Here is the search for a c-axis lattice thermal conductivity at 300 K of 22.2 W/(m K), within 2.0 W/(m K), among 12 crystals that contain arsenic. The c-axis lattice thermal conductivity at 300 K was calculated for one candidate at a time, with PET-OMat-S in UPET 0.3.1.

Here are the Debye temperatures of the candidates, as known from previous calculations:

```
candidate          elastic Debye temperature (K)
AlGa2SbAs2 (P3m1)                          299.1
Hg2GeSnAs4 (I-4)                           199.7
Al6AsN5 (P31m)                             735.5
Al4CdAs4Te (R3m)                           305.7
AlGa2As2P (I-4m2)                          363.9
Al3AsP2 (P-4m2)                            472.2
CaAs2O6 (P-31m)                            538.8
In2AsP (P3m1)                              257.1
GaB2SbAs2 (I-4m2)                          420.1
AlBAsN (R3m)                               682.5
Ga2BSbAs2 (P3m1)                           343.8
CaMg2AsP (P3m1)                            422.9
```

Past results for crystals that contain arsenic show the Debye temperature and c-axis lattice thermal conductivity at 300 K rising together for the most part, with a higher Debye temperature generally meaning a higher c-axis lattice thermal conductivity at 300 K. That shaped the order of the search.

The search began with AlGa2SbAs2, giving 14.8 W/(m K). That is too low, so the next candidate had a higher Debye temperature: Ga2BSbAs2, at 343.8 K. It gave 22.8 W/(m K). So this is the crystal in question, and the search ended after two runs.